A search is made among 11 crystals of three elements for an elastic constant C12 of 111.1 GPa, within 4.0 GPa. One candidate at a time is calculated, with PET-OMat-S in UPET.

Earlier calculations give the following values of volume per atom for the candidates.

```json
[
  {"candidate": "GdHgPb (P6_3/mmc)", "volume per atom (Å³)": 27.45},
  {"candidate": "GaAlAs2 (P4/mmm)", "volume per atom (Å³)": 19.08},
  {"candidate": "MnGa2Ru (P4/mmm)", "volume per atom (Å³)": 14.01},
  {"candidate": "NbAlC2 (R-3m)", "volume per atom (Å³)": 10.67},
  {"candidate": "CoCuAg2 (Heusler)", "volume per atom (Å³)": 14.73},
  {"candidate": "Mg4MnN4 (P-43m)", "volume per atom (Å³)": 12.52},
  {"candidate": "MnFe3Co2 (P4/mmm)", "volume per atom (Å³)": 11.35},
  {"candidate": "CoCuS2 (R-3m)", "volume per atom (Å³)": 13.84},
  {"candidate": "Co4NiSi10 (R-3m)", "volume per atom (Å³)": 12.86},
  {"candidate": "Fe2Co3Ni3 (P4mm)", "volume per atom (Å³)": 11.00},
  {"candidate": "Ni2AuPd (I-4m2)", "volume per atom (Å³)": 13.78}
]
```

Earlier results for crystals of three elements show that those with a larger volume per atom mostly have a lower elastic constant C12. This was used to guide the choice. CoCuS2 is calculated first. Its elastic constant C12 comes out as 101.5 GPa. The value lies below the target. A smaller volume per atom is therefore sought, and Mg4MnN4, at 12.52 Å³, gives 68.2 GPa. Against the rule of thumb, Mg4MnN4 moved the result away from the target. Clearly the volume per atom is not the only factor, and the search goes on. Since the last value falls short of the target, a candidate with a smaller volume per atom is chosen. NbAlC2 (10.67 Å³) gives 111.6 GPa. With this, a crystal matching the target of 111.1 GPa is identified. The search ends here.